Question: which of the 12 crystals that contain tin has a transverse speed of sound of 4.3 km/s, within 0.1 km/s? I calculate the transverse speed of sound with PBEsol in VASP, one candidate at a time.

From earlier calculations I already have the mean nearest-neighbour distance of each candidate:

| candidate | mean nearest-neighbour distance (Å) |
|---|---|
| Si2GeSnO8 (C2/m) | 1.8246 |
| LiAgSnN2 (P-4m2) | 2.1578 |
| HfGeSn2O8 (P2/m) | 1.9952 |
| SiSn2C3 (Cmc2_1) | 1.9826 |
| NaSnP (P6_3mc) | 2.7111 |
| SnAs (rock salt) | 2.8580 |
| Si7Sn (P-4m2) | 2.3907 |
| PtSn (NiAs type) | 2.7310 |
| Cu3Sn (Cu3Au type) | 2.6956 |
| SnSO (P2_13) | 2.2965 |
| SnPb3F8 (Pm-3m) | 2.5253 |
| Si4GeSn3 (P-43m) | 2.4986 |

I go by a trend from earlier results for crystals that contain tin: the ones with a larger mean nearest-neighbour distance mostly have a lower transverse speed of sound.

1. Run 1 is HfGeSn2O8, giving 3.7 km/s.
2. Below target, so I go to Si2GeSnO8, with a smaller mean nearest-neighbour distance of 1.8246 Å, and get 5.1 km/s.
3. Linear estimate: a mean nearest-neighbour distance of about 1.9221 Å. Among the remaining crystals SiSn2C3 comes closest at 1.9826 Å. It gives 4.3 km/s.

That is the one. I stop here.